We want to find the pressure at which Co7Cu2Ag3 (P3m1) has a density of 9.826 g/cm³, with a tolerance of 0.020 g/cm³. To do this, we run PBEsol calculations in GPAW at several settings. The available settings are 0, 2.5, 5 and 10 GPa. Any answer therefore has to be one of these values.

At 0 GPa, the starting point, the calculation yields 9.688 g/cm³. The result so far is too low. Since pressure raises the density, the next setting should lie on the side that corrects this, so we ran 5 GPa, which gave 9.946 g/cm³. Assuming the result changes linearly through the last two runs, the target lies at about 2.7 GPa. Using the nearest possible setting, 2.5 GPa, we obtain 9.820 g/cm³. That is close enough to the target of 9.826 g/cm³, and no further runs were needed. In total the search took three runs.